# Which of the crystals that contain oxygen has the bulk modulus we want

Among 9 crystals that contain oxygen, is there one whose bulk modulus comes to 36.25 GPa, within 5.00 GPa? The bulk modulus of each candidate is worked out in turn, using rVV10 in VASP 6.6.1.

Earlier calculations already give the formation energy of each candidate, as the table below shows.

| candidate | structure | formation energy (eV/atom) |
|---|---|---|
| TiSnPb2O6 | P4mm | −2.039 |
| BaSiO3 | cubic perovskite | −2.673 |
| BaSnO2 | P4mm | −2.074 |
| SnO | P4/nmm | −1.464 |
| GeSnO2 | P4mm | −1.344 |
| GeSnO2 | P4/nmm | −1.336 |
| GePbO2 | P4/nmm | −1.204 |
| BaTiO3 | cubic perovskite | −3.360 |
| SnO | Pmn2_1 | −1.388 |

For crystals that contain oxygen, past results indicate that the formation energy and the bulk modulus tend to move in opposite directions. A higher formation energy therefore points to a lower bulk modulus, which informs the next choice. We start with TiSnPb2O6, which gives 73.28 GPa. To bring the value down, the next choice has a higher formation energy: SnO (Pmn2_1), at −1.388 eV/atom, giving 21.04 GPa. A linear estimate from the two latest results places the target at about −1.578 eV/atom in formation energy. SnO (P4/nmm), at −1.464 eV/atom, is the closest remaining candidate, giving 39.67 GPa. That settles it: this is the crystal that meets the target of 36.25 GPa.